**Searching crystals of space group P2/m for one with the wanted maximum zone-centre phonon frequency without LO shift**

Among 8 crystals of space group P2/m, the aim was to find one whose maximum zone-centre phonon frequency without LO shift is 685.7 cm⁻¹, give or take 20.0 cm⁻¹. Each candidate was calculated in turn with SevenNet-0, using SevenNet. Here are the mean nearest-neighbour distances of the candidates, as known from previous calculations:

| candidate | mean nearest-neighbour distance (Å) |
|---|---|
| MgZnB4C4 | 1.73 |
| ScAlCu2O4 | 1.89 |
| ZrNb7 | 2.79 |
| Al6NiCu4Ru | 2.48 |
| Mg3CuO4 | 2.11 |
| CoCu | 2.48 |
| Co3Ni4Cu | 2.47 |
| Sn4Pb2Te3Se3 | 3.09 |

Past results for crystals of space group P2/m show the mean nearest-neighbour distance and maximum zone-centre phonon frequency without LO shift moving in opposite directions for the most part, with a larger mean nearest-neighbour distance generally meaning a lower maximum zone-centre phonon frequency without LO shift. That shaped the order of the search.

1. ZrNb7 was calculated first and gave a maximum zone-centre phonon frequency without LO shift of 149.1 cm⁻¹.
2. The value falls short, which calls for a smaller mean nearest-neighbour distance. Mg3CuO4, with 2.11 Å, gave 556.7 cm⁻¹.
3. A straight line through the last two results puts the target at a mean nearest-neighbour distance of about 1.89 Å. Of those left, ScAlCu2O4 comes nearest with 1.89 Å, and it gave 683.3 cm⁻¹.

So this is the crystal in question, and the search ended after three runs.